Using BLYP in SIESTA, we look for the strain along [0001] under uniaxial stress that gives Li (R-3m) a mean nearest-neighbour distance of 3.0073 Å, within 0.0005 Å. Calculations are available only at the following settings: -1, 0, +1 and +2 %.

The search starts at 0 %, where the calculation gives 3.0125 Å.
This is too high, and a single run does not tell us in which direction to move, so a second run is made at +2 %. It gives 3.0029 Å.
A straight line through the last two runs reaches the target at about +1.1 %. The nearest setting available is +1 %, which gives 3.0074 Å.
This lies within the tolerance of the target, so the search ends after three runs.